Question: at which biaxial strain in the (0001) plane does the density of NaAgBrCl (R3m) reach 4.553 g/cm³, within 0.005 g/cm³? Calculations with PBEsol in VASP answer it. Settings are limited to -1.5, -0.75, 0, +0.75 and +1.5 %.

The search starts at 0 %, which gives 4.502 g/cm³.

Stretching a crystal usually lowers its density. With the current value too low, the next setting is -0.75 %, which yields 4.526 g/cm³.

The linear estimate from the last two runs is about -1.59 %, so the next run is at -1.5 %, the nearest setting: 4.550 g/cm³.

The target, 4.553 g/cm³, is reached within tolerance, so the search ends here after three runs.

All runs described above, in the order they were made:

| strain (%) | density (g/cm³) |
|---|---|
| 0 | 4.502 |
| -0.75 | 4.526 |
| -1.5 | 4.550 |